A series of r2SCAN calculations in VASP 6.6.1 was undertaken to establish the biaxial strain in the (001) plane at which the in-plane stress of SrAg2Si2 (I4/mmm) lies within 0.20 GPa of 2.15 GPa. Runs are possible at -2, -1, +1 and +2 % and at no other settings.

The initial run was made at -1 % and produced -1.30 GPa.

It is established that more stretching needs more tensile stress. Given that the value so far is too low, the next setting to examine is +1 %, and its result is 1.15 GPa.

A straight line through the last two runs reaches the target at about +1.8 %. The nearest available setting is +2 %, which gave 2.18 GPa.

The tolerance is met, and the search is accordingly closed.